### Finding the right strain along [0001] under uniaxial stress for a chosen volume per atom in NiAs (NiAs type)

We look for the strain along [0001] under uniaxial stress that gives NiAs (NiAs type) a volume per atom of 14.339 Å³, within 0.006 Å³. Each run is a CHGNet 0.3.0 calculation in the chgnet package. Runs were possible at a fixed set of settings only. These were -1.5, -0.75, 0, +0.75 and +1.5 %.

The first run is at 0 %. It gives 14.370 Å³. The current value is too high. Here the physics helps, since stretching a crystal usually gives it more volume. The next setting is therefore -1.5 %. It gives 14.300 Å³. A straight line through the last two runs hits the target at about -0.66 %. The nearest available setting is -0.75 %. It gives 14.341 Å³. That is within the tolerance, and the search ends.